Locating the biaxial strain in the (001) plane at which SiO2 (rutile) reaches a set elastic constant C33

The question for SiO2 (rutile) is which biaxial strain in the (001) plane gives an elastic constant C33 of 715.23 GPa within 0.40 GPa. Runs with PBEsol in Quantum ESPRESSO settle it. The setting can take the values -3, -2, -1 and 0 %, and runs at intermediate settings are not possible.

A first run at 0 % yields 720.46 GPa.

Run one was made at the edge of the available settings. Its value was too high, which leaves settings on one side only. Setting −2 % comes next and gives 715.41 GPa.

The result is close enough to 715.23 GPa, and no further runs are needed.